The aim of this search is to identify, among 8 films with (100) faces, one whose minimum direct gap equals 1.56 eV to within 0.10 eV. Each candidate was calculated individually with CP2K at the optB88-vdW level.

The following table lists, for each candidate, the mean nearest-neighbour distance established in earlier calculations.

| candidate | crystal structure | film | mean nearest-neighbour distance (Å) |
|---|---|---|---|
| HfSnO4(100) | Cmmm | 6.8 Å | 2.017 |
| TiO2(100) | I4_1/amd | 3.8 Å | 1.845 |
| Sc2GeTe2Se2(100) | Imm2 | 8.5 Å | 2.687 |
| HfNF(100) | Pmn2_1 | 6.6 Å | 1.980 |
| ZrO2(100) | P4_2/nmc | 3.6 Å | 2.004 |
| SrS3(100) | Aea2 | 6.7 Å | 2.329 |
| NaBF4(100) | Cmcm | 3.4 Å | 1.564 |
| RbAuI3(100) | C2/m | 11.7 Å | 2.904 |

The choice of the next candidate draws on earlier results for films with (100) faces, in which a larger mean nearest-neighbour distance was mostly accompanied by a smaller minimum direct gap. The calculation for Sc2GeTe2Se2(100), the first candidate, gives 0.63 eV. This is too low, so a crystal with a smaller mean nearest-neighbour distance was chosen next: SrS3(100), with a mean nearest-neighbour distance of 2.329 Å. It gives 0.96 eV. From the last two results, a linear estimate gives a mean nearest-neighbour distance of approximately 1.678 Å. Among the candidates not yet calculated, NaBF4(100) (1.564 Å) is nearest, and its value is 7.62 eV. Since the result is too high, a candidate with a larger mean nearest-neighbour distance was selected, namely HfSnO4(100) (2.017 Å), which gives 1.58 eV. This crystal is therefore the one sought, and the search ends here.